At which pressure does the lattice parameter c of BaMgSe2 (R-3m) reach 20.57 Å, within 0.04 Å? We answer this with MACE-MPA-0 calculations in MACE. Calculations can be done at 0, 2, 4 and 6 GPa only, which sets the resolution of the answer.

Starting from 6 GPa, the calculation returns 20.47 Å.
The current result is too low, and pressure usually shortens the lattice parameters. The search accordingly continues with 2 GPa and obtains 20.86 Å.
The target sits between the runs at 2 GPa and 6 GPa. At 4 GPa, between them, the value is 20.65 Å.
The search ends without a match. Settings 4 GPa and 6 GPa are neighbours, and their results enclose 20.57 Å, yet both fall outside the tolerance. Closest is 4 GPa at 20.65 Å. Linear interpolation puts the target near 4.9 GPa.